# A crystal with the wanted effective hole mass among crystals that contain lanthanum

The aim is to find, among 11 crystals that contain lanthanum, one with an effective hole mass of 1.83 mₑ, within 0.05 mₑ. We calculate the effective hole mass for one candidate at a time with PBEsol in Quantum ESPRESSO 7.5. Earlier calculations have already provided the minimum direct gap for all candidates. They are:

| candidate | minimum direct gap (eV) |
|---|---|
| La2TaNbO8 (P2) | 3.71 |
| KLaC2O6 (Cm) | 4.26 |
| LaYNb2O8 (C2) | 3.74 |
| BaLaScO4 (I4mm) | 3.04 |
| Ba2LaTaO6 (R-3) | 3.85 |
| LaSc2S4I (P4/mmm) | 0.69 |
| LiLaTa2O7 (I-4m2) | 2.41 |
| LaScCdO4 (I4mm) | 1.69 |
| La3Ti2N3O4 (I-4m2) | 0.94 |
| RbLaMg4As4 (P2/m) | 0.93 |
| La4Y2O9 (C2/m) | 3.91 |

Earlier results for crystals that contain lanthanum show that those with a larger minimum direct gap mostly have a larger effective hole mass. This helps decide which candidate to try next.

First up is La3Ti2N3O4. Its effective hole mass comes out at 0.57 mₑ. Since that is too low, we pick BaLaScO4, whose minimum direct gap is larger at 3.04 eV. Its result is 1.38 mₑ. A straight line through the last two results puts the target at a minimum direct gap of about 4.21 eV. Of the crystals left, KLaC2O6 comes nearest (4.26 eV) and gives 2.95 mₑ. Drawing a straight line through the last two points, the target should sit near a minimum direct gap of 3.39 eV. La2TaNbO8 is nearest among those left, with 3.71 eV, and comes out at 1.87 mₑ. This crystal is the one we were after, and the search ends.